## Tuning the volume per atom of NaNO2 (Imm2) by strain along [001] under uniaxial stress

At which strain along [001] under uniaxial stress does the volume per atom of NaNO2 (Imm2) come to 13.40 Å³? The tolerance is 0.01 Å³. Runs are done with MACE-MPA-0+D3(BJ) in MACE 0.3.16. The available settings are -1.6, -0.8, 0, +0.8 and +1.6 %. No others can be run.

Starting point: −0.8 %. Result: 13.26 Å³. The value so far is too low. It is known that stretching a crystal usually gives it more volume. So the next setting is +0.8 %. It gives 13.40 Å³. This is close enough. The search is complete after two runs.